Search over pressure for a target band gap of CS2 (Pnma)

I wanted to know at which pressure the band gap of CS2 (Pnma) reaches 4.773 eV, within 0.070 eV. I answered this with calculations using DD-RSH-CAM in the unnamed code. The crystal structures come from an earlier relaxation with HSE06+D3. My runs can be set up at 0, 0.5, 1, 1.5 and 2 GPa and nowhere else.

The first run, at 0 GPa, gives 5.899 eV.

The first run was at an extreme setting and gave a value that was too high. Only settings on one side of it remain, so I continued with 0.5 GPa, which gives 5.408 eV.

Drawing a straight line through the last two points puts the target at about 1.15 GPa. At 1 GPa, the closest available setting, the result is 5.064 eV.

A straight line through the last two runs reaches the target at about 1.42 GPa. The nearest setting available is 1.5 GPa, which gives 4.782 eV.

With this result the search is finished, after four runs in total.